## Searching among crystals that contain aluminium for a chosen minimum direct gap

This search covers 12 crystals that contain aluminium. The aim is a minimum direct gap of 1.252 eV, within 0.100 eV, calculated with r2SCAN+D3(BJ) in GPAW 26.7.0, one crystal after another. Earlier calculations give the volume per atom for each candidate, listed in the table below.

\begin{tabular}{lr}
\hline
candidate & volume per atom (Å³) \\
\hline
AlB5N6 (P-62m) & 9.42 \\
AlGaBP3 (P3m1) & 17.44 \\
LaAlO3 (cubic perovskite) & 10.82 \\
Al2Ga6TeSe7 (P3m1) & 25.30 \\
AlGa2As3 (I-4m2) & 22.61 \\
Al2AsP (R3m) & 21.45 \\
Al4AsP3 (P3m1) & 20.90 \\
Al2GaInN4 (P-42m) & 11.80 \\
Al3Sb2As (P3m1) & 26.81 \\
Al4PN3 (P-43m) & 12.51 \\
Al3SbAs2 (P3m1) & 24.67 \\
InAlSb2 (P-4m2) & 31.49 \\
\hline
\end{tabular}

Earlier results for crystals that contain aluminium show that those with a larger volume per atom mostly have a smaller minimum direct gap. This guides the choice of candidates.

We begin the search at Al4AsP3, which yields 2.565 eV. Since the value is too high, we try Al3Sb2As, which has a larger volume per atom (26.81 Å³). Result: 0.928 eV. A straight line through the last two results puts the target at a volume per atom of about 25.64 Å³. Of the candidates left, Al2Ga6TeSe7 comes nearest (25.30 Å³) and gives 1.105 eV. The linear estimate from the last two results points to a volume per atom near 24.05 Å³. The closest remaining candidate is Al3SbAs2, at 24.67 Å³. Result: 1.298 eV. This is the crystal we want, and the search ends.